Target: mean nearest-neighbour distance of Al3GaIn2As6 (Cm) equal to 2.541 Å (tolerance 0.002 Å). Varied: biaxial strain in the (010) plane. Method: SevenNet-l3i5, SevenNet. The data set contains runs at -1, 0, +1 and +2 % and at no other settings.

The first run, at 0 %, gives 2.517 Å.

Value so far: too low. Physically, stretching a crystal usually moves its atoms apart. The search therefore moves to +2 %, with the result 2.540 Å.

That lies within the tolerance, so no further runs are made.